## Picking from crystals that contain copper the crystal closest to a target maximum atomic spin moment

Question: which of 11 crystals that contain copper has a maximum atomic spin moment of 1.733 μB, within 0.050 μB? We calculate the maximum atomic spin moment with PBE in VASP, one candidate at a time. Known mean nearest-neighbour distances of the candidates, from earlier calculations:

```
candidate	structure	mean nearest-neighbour distance (Å)
CoCuAu	P3m1	2.5913
Mg2CdCu3O6	P3m1	2.1496
CoNi2Cu2	I4/mmm	2.4802
CrCu2SnS4	I-42m	2.3124
Co2CuRu3	Pm	2.5233
Cu2SiO4	I4_1/amd	1.7369
Cd2Co3Cu3N2	P-4m2	2.1014
Zn2CdCuO4	Pm	2.0160
Co5Cu	P-6m2	2.4567
ZnCuSn2O4	P4mm	2.0937
CdCuSn2O6	R3	2.0977
```

The choice is guided by earlier results for crystals that contain copper, in which a larger mean nearest-neighbour distance mostly meant a larger maximum atomic spin moment.

Mg2CdCu3O6 first. Its maximum atomic spin moment is 0.600 μB.

Below target. Next is CoCuAu, with a larger mean nearest-neighbour distance of 2.5913 Å. Result: 1.742 μB.

That fits, so the search stops with this crystal after two runs.